This search asks which of 9 crystals of space group P3m1 has an effective hole mass of 0.34 mₑ, within 0.01 mₑ. We calculate the effective hole mass with TPSS in VASP 6.6.1, one candidate at a time. Each candidate already has a minimum direct gap from earlier calculations. The table collects these values.

| candidate | minimum direct gap (eV) |
|---|---|
| MgCd2Se2S | 1.06 |
| ZrSiC2 | 0.87 |
| MgPb2Se2S | 0.78 |
| Ga3InP4 | 0.94 |
| Ga3InN4 | 0.52 |
| TiSiC2 | 0.99 |
| B6Sb5P | 0.51 |
| HfSiC2 | 1.32 |
| Al2InAsP2 | 1.75 |

For crystals of space group P3m1, earlier results link a larger minimum direct gap to a larger effective hole mass in most cases, and the choice of the next candidate follows this trend.

The first candidate is Ga3InP4, with an effective hole mass of 0.27 mₑ. Since the value is too low, we move to a larger minimum direct gap and calculate MgCd2Se2S (1.06 eV), which yields 0.54 mₑ. A linear estimate from the last two results places the target near a minimum direct gap of 0.97 eV. The closest remaining candidate is TiSiC2, at 0.99 eV, which yields 0.34 mₑ. That matches the target of 0.34 mₑ within the tolerance, and the search ends after three runs.